I am looking for a crystal among 12 crystals of four elements whose formation energy is -0.671 eV/atom, give or take 0.070 eV/atom. Each candidate is calculated separately with PBEsol in VASP.

The candidates and their mean nearest-neighbour distances, taken from earlier calculations, are listed below.

\begin{tabular}{lr}
\hline
candidate & mean nearest-neighbour distance (Å) \\
\hline
La2LuScO6 (P-6m2) & 2.1665 \\
SiGe3N4O2 (P1) & 1.7347 \\
Mg3Zn2CdO6 (P1) & 1.9850 \\
SrZn2CO (P3m1) & 2.1929 \\
LiCuIBr (P3m1) & 2.4994 \\
K2BiSbS4 (C2/m) & 2.8730 \\
Al7Co4CuRh2 (Amm2) & 2.4668 \\
Hf6SiSnB (P-6) & 2.6527 \\
Fe2SnPbO6 (Fm-3m) & 2.0584 \\
GaIn4AsP4 (Cm) & 2.4812 \\
Al3Ga4BiAs6 (I-4m2) & 2.4826 \\
Al3GaInSb5 (Cm) & 2.6745 \\
\hline
\end{tabular}

Among crystals of four elements, a larger mean nearest-neighbour distance has mostly gone with a higher formation energy in earlier results, so I chose the next candidate on that basis.

The first candidate is Al3GaInSb5, with a formation energy of -0.099 eV/atom.

Since the result is above the target, I picked a crystal with a smaller mean nearest-neighbour distance: GaIn4AsP4, at 2.4812 Å. It gives -0.224 eV/atom.

A straight line through the last two results puts the target at a mean nearest-neighbour distance of about 1.7900 Å. Of the remaining candidates, SiGe3N4O2 comes nearest (1.7347 Å), and it gives -0.945 eV/atom.

A linear estimate from the last two results points to a mean nearest-neighbour distance near 2.0184 Å. The closest remaining crystal is Mg3Zn2CdO6, at 1.9850 Å, which gives -2.015 eV/atom.

The rule of thumb fails for Mg3Zn2CdO6, whose result is further from the target. I note that mean nearest-neighbour distance is not decisive and go on. Since the result is below the target, I picked a crystal with a larger mean nearest-neighbour distance: Al7Co4CuRh2, at 2.4668 Å. It gives -0.681 eV/atom.

This is the crystal I was looking for, so the search ends here.